The maximum atomic spin moment of films that contain manganese and the selection of a candidate

The question was which of 11 films that contain manganese had a maximum atomic spin moment of 2.56 μB, within 0.08 μB. The maximum atomic spin moment was calculated with RPBE in VASP, one candidate at a time. The calculations started from structures that had already been relaxed with PBE.

Values of the density of states near the Fermi level, known for each candidate from earlier work, are given in the table below.

| candidate | crystal structure | film | DOS within 0.2 eV of the Fermi level (states/eV per atom) |
|---|---|---|---|
| MnAlAu2(110) | Heusler | 4.5 Å | 0.486 |
| MnP(001) | – | 9 Å, P at the surface | 0.616 |
| MnFeTe2(11-20) | P-3m1 | 8.3 Å | 0.998 |
| Mn3SbP2(001) | – | 9 Å, Sb at the surface | 0.644 |
| Mn3BP2(001) | – | 9 Å, B at the surface | 0.763 |
| MgMnGe(100) | P4/nmm | 9.7 Å | 0.791 |
| Nb5Mn3Fe2(010) | – | 11 Å, Fe at the surface | 1.015 |
| MnZnPd2(110) | Pmmm | 9.0 Å | 0.391 |
| Nb5V2Mn3(010) | – | 11 Å, V at the surface | 1.093 |
| MnPt3(111) | Cu3Au type | 11.3 Å | 0.893 |
| Mn3AsP2(001) | – | 9 Å, As at the surface | 0.691 |

Earlier results for films that contain manganese had shown that those with a higher density of states near the Fermi level mostly had a smaller maximum atomic spin moment, and this guided the choice. The first candidate was Mn3SbP2(001), whose maximum atomic spin moment came out at 2.76 μB. This was too high, so a crystal with a higher density of states near the Fermi level was taken next: Mn3AsP2(001), whose density of states near the Fermi level was 0.691 states/eV per atom. It gave 2.57 μB. With this, the crystal in question had been found, and the search concluded.